Strain along [001] under uniaxial stress as a control on the uniaxial stress of CoRu7 (Amm2)

The task was to find the strain along [001] under uniaxial stress that brought the uniaxial stress of CoRu7 (Amm2) to -4.48 GPa, within 0.40 GPa. Calculations were done with PET-OMat-S in UPET. Runs were possible only at -1, -0.5, +0.5 and +1 %.

A first run at -0.5 % gave -2.04 GPa. -1 % came next and gave -4.25 GPa. It was chosen because the value had been too high and more stretching needs more tensile stress. That result lay close enough to the target of -4.48 GPa, so no further runs were made.